### Setting biaxial strain in the (111) plane to obtain a target mean nearest-neighbour distance for BP (zinc blende)

This search looked for the biaxial strain in the (111) plane that brought the mean nearest-neighbour distance of BP (zinc blende) to 1.9095 Å, with a tolerance of 0.0030 Å, using r2SCAN in VASP. Runs were possible only at the following settings: -3.6, -2.4, -1.2 and 0 %.

A first calculation was made at 0 %. The result was 1.9624 Å. At this point the result was too high. It is known that stretching a crystal usually moves its atoms apart. The search therefore moved to -1.2 %, which gave 1.9440 Å. The last two runs, joined by a straight line, pointed to about -3.5 %. At -3.6 %, the closest available setting, the result was 1.9085 Å. This value was accepted as within the tolerance, which ended the search.